## Which of the crystals of space group Amm2 has the maximum zone-centre phonon frequency without LO shift we want

Goal: find, among 12 crystals of space group Amm2, a crystal with a maximum zone-centre phonon frequency without LO shift of 432 cm⁻¹, within 20 cm⁻¹. We run PBEsol in GPAW 26.7.0 on one candidate at a time. From earlier calculations we already know the volume per atom for every candidate. The table lists them.

| candidate | volume per atom (Å³) |
|---|---|
| GeSnO3 | 13.24 |
| K2PtI3Br | 38.52 |
| Ga3InSbAs3 | 25.62 |
| Al4AsP3 | 21.10 |
| Zn3CdS4 | 21.57 |
| Ta3VO10 | 16.35 |
| BaSn2PbO6 | 13.87 |
| In4As3P | 27.36 |
| Zn3CdO4 | 13.35 |
| TaNbB2 | 11.14 |
| Zn3CdSe4 | 24.98 |
| Al4As3P | 22.32 |

Here's a helpful pattern: among crystals of space group Amm2, the volume per atom and the maximum zone-centre phonon frequency without LO shift tend to move in opposite directions. A larger volume per atom mostly means a lower maximum zone-centre phonon frequency without LO shift.

The first candidate is Al4As3P, which gives 401 cm⁻¹. Too low. Next is Al4AsP3, whose volume per atom is smaller at 21.10 Å³, and it gives 426 cm⁻¹. This one meets the target of 432 cm⁻¹ within the tolerance, which makes it the crystal we were after.